For NaLaTi2O6 (I-42m), the biaxial strain in the (001) plane is varied until the in-plane stress equals -3.4 GPa within 0.8 GPa. Each run is a PBEsol calculation in VASP. Calculations can be carried out for -2.4, -1.2, +1.2 and +2.4 % only, and at no other setting.

Run 1 at +1.2 %: 3.8 GPa. More stretching needs more tensile stress. With the value too high, this points to -1.2 % as the next setting. Result: -4.0 GPa. The result meets the target of -3.4 GPa within tolerance. The search ends after two runs.